The question addressed here is which pressure yields a volume per atom of 10.46 Å³ for ScNbO4 (P-4m2), within 0.03 Å³. It is answered by MACE-MPA-0+D3(BJ) calculations in MACE. Runs are possible at 0, 3, 6 and 12 GPa only, and no other settings were considered.

The initial run is performed at 0 GPa and gives 10.64 Å³.

Because pressure lowers the volume per atom, and the current value is too high, the search was moved to 3 GPa. There, 10.46 Å³ was obtained. The result therefore agrees with the target of 10.46 Å³ within the tolerance, so no further runs were made. In total, two runs were required.